The goal is a lattice parameter c of 12.4124 Å for InCuSn (I4mm), with a tolerance of 0.0100 Å. We vary the pressure and calculate each case with PBE in VASP. The choice is restricted. Runs are possible at 0, 1, 2 and 3 GPa, and not at values in between.

A first calculation at 0 GPa gives 12.4959 Å.

Here the result is too high. Since pressure usually shortens the lattice parameters, we can tell where to look rather than guess. The next run uses 2 GPa, and it yields 12.3443 Å.

Drawing a straight line through the last two results, we expect the target near 1.1 GPa. We run at 1 GPa, the closest setting available, and obtain 12.4143 Å.

We are now within the tolerance, and the search is complete.